The biaxial strain in the (10-10) plane required for HfSiO4 (P-6m2) to have a volume per atom of 22.944 Å³, within a tolerance of 0.030 Å³, is found through a series of r2SCAN+D3(BJ)-ATM calculations in the unnamed plane-wave code. Calculations are available only at the settings -2, -1, 0, +1 and +2 %.

The opening run is made at 0 % and gives 22.860 Å³. It is known that stretching a crystal usually gives it more volume. As the result so far is too low, the search moves to +2 %, where the value is 23.158 Å³. A linear estimate from the last two results places the target near +0.6 %. The closest setting available, +1 %, yields 23.013 Å³. No setting in the available range achieves the target of 22.944 Å³ within the tolerance. The results for 0 % and +1 %, which are neighbours, lie on either side of it. The nearer of the two is +1 %, at 23.013 Å³, and a straight line through both results crosses the target at approximately +0.5 %.